We search for the pressure that brings the mean nearest-neighbour distance of Sr2HfSnO6 (Fm-3m) to 2.213 Å, allowing 0.001 Å, using PBE in the unnamed code. We can run the calculation at 0, 2, 4 and 6 GPa, but not at any other setting.

A first run at 0 GPa yields 2.232 Å. Setting 4 GPa is tried next and gives 2.213 Å. The choice follows from the last result being too high, since pressure usually brings the atoms closer together. The result is close enough to 2.213 Å, and no further runs are needed.